Identifying which of the crystals of three elements meets a set volume per atom

Among 12 crystals of three elements, a crystal with a volume per atom of 11.297 Å³, within 0.600 Å³, was sought. Candidates were calculated one after another using r2SCAN+D3(BJ)-ATM in the unnamed code.

The table below gives the known mean atomic mass of each candidate.

| candidate | structure | mean atomic mass (u) |
|---|---|---|
| NbMoSe4 | Pmma | 84.12 |
| Nb2SeS | P-6m2 | 74.21 |
| ZrTiO4 | I-4m2 | 33.85 |
| Zr3Ge3N8 | Imm2 | 43.12 |
| Mo4Te3Se5 | Pm | 96.79 |
| AlIn3P4 | P-43m | 61.92 |
| Sc3B5N8 | P3m1 | 18.81 |
| Al2GaAs3 | P3m1 | 58.08 |
| Nb2Br3Cl5 | P1 | 60.28 |
| MgGeN2 | Pna2_1 | 31.24 |
| SiGe4Sn | P3m1 | 72.89 |
| GaCuTe2 | I-42d | 97.12 |

The choice was guided by earlier results for crystals of three elements: in most of them, a higher mean atomic mass came with a larger volume per atom.

1. For the first candidate, Nb2Br3Cl5, the calculated volume per atom was 26.573 Å³.
2. To bring the value down toward the target, Sc3B5N8 was taken next for its lower mean atomic mass of 18.81 u. The result was 10.126 Å³.
3. Since the last result fell short of the target, MgGeN2 was tried next, as its mean atomic mass of 31.24 u was higher. It gave 11.649 Å³.

The tolerance was met with this crystal, and the search ended.